Target: a minimum direct gap of 3.859 eV, within 0.100 eV, among 10 films that contain bromine. Candidates are run one by one with PBE in Quantum ESPRESSO.

The mean nearest-neighbour distance of each candidate, known from earlier calculations:

```
candidate        crystal structure                               film  mean nearest-neighbour distance (Å)
Si4Br(111)                       –  13 Å, H-capped, Br at the surface                                 2.32
SrCaBr4(11-20)                R-3m                             10.4 Å                                 2.98
KScBr4(010)                   Cmmm                              5.3 Å                                 2.76
Rb2BrCl(110)                P4/mmm                             11.6 Å                                 3.45
CsCdBr3(10-10)            P6_3/mmc                             20.5 Å                                 3.02
CuTe2Br(010)                P2_1/c                              7.2 Å                                 2.51
TlBr(001)                rock salt                             10.2 Å                                 3.31
K3BrCl2(001)                  Immm                              6.9 Å                                 3.20
PbSbBrO2(100)                 I4mm                              7.9 Å                                 2.34
ZnHgBiBr(11-20)               P3m1                              7.0 Å                                 2.69
```

Guide for films that contain bromine, from earlier results: a larger mean nearest-neighbour distance mostly comes with a larger minimum direct gap.

1. First: Si4Br(111), with a minimum direct gap of 1.485 eV.
2. The result falls short, so the search moves to a larger mean nearest-neighbour distance: SrCaBr4(11-20) (2.98 Å) yields 3.727 eV.
3. On a straight line through the last two points, the target lies near a mean nearest-neighbour distance of 3.02 Å. CsCdBr3(10-10) (3.02 Å) is nearest and yields 2.979 eV.
4. Against the rule of thumb, CsCdBr3(10-10) moved the result away from the target, so mean nearest-neighbour distance alone does not decide. The search continues. To bring the value up, TlBr(001) follows, whose mean nearest-neighbour distance of 3.31 Å is larger. Result: 2.608 eV.
5. For TlBr(001), the result moved away from the target. Mean nearest-neighbour distance does not tell the whole story, so the search continues. To bring the value up, Rb2BrCl(110) follows, whose mean nearest-neighbour distance of 3.45 Å is larger. Result: 3.857 eV.

This crystal is the one looked for, found after five runs.